I want to find the biaxial strain in the (001) plane at which GdGa8Ru4 (I4/mmm) has a density of 8.94 g/cm³, to within 0.02 g/cm³. The runs use PET-OMat-S in UPET 0.3.1. For reference, the settings that can be run are -1.5, 0, +1.5 and +3 %. Values in between cannot be computed directly.

I start at 0 %, which gives 8.79 g/cm³. The value so far is too low. Since stretching a crystal usually lowers its density, the next run moves to -1.5 %, which gives 8.95 g/cm³. The target of 8.94 g/cm³ is now met within the tolerance, so the search ends after two runs. Between the runs, an interpolation puts the exact value of 8.94 g/cm³ at about -1.41 %.